Let's find, for SnSiO4 (P-42_1m), the biaxial strain in the (001) plane at which the density is 5.66 g/cm³, allowing 0.01 g/cm³ either way. The calculations are done with rigid-ion Morse in LAMMPS. Here the choice is fixed in advance: a run is possible at -0.75, 0, +0.75 and +1.5 % and at no other setting.

At 0 %, the first calculation comes out at 5.79 g/cm³. With the value too high, and given that stretching a crystal usually lowers its density, the next setting to try is +0.75 %. It gives 5.73 g/cm³.

A linear estimate from the last two runs points to about +1.63 %. Taking the nearest available setting, +1.5 %, we get 5.66 g/cm³. Here the result is inside the tolerance, and the search is done after three runs.

Putting it all together, this table has each run in sequence, first to last.

```
strain (%)	density (g/cm³)
0	5.79
0.75	5.73
1.5	5.66
```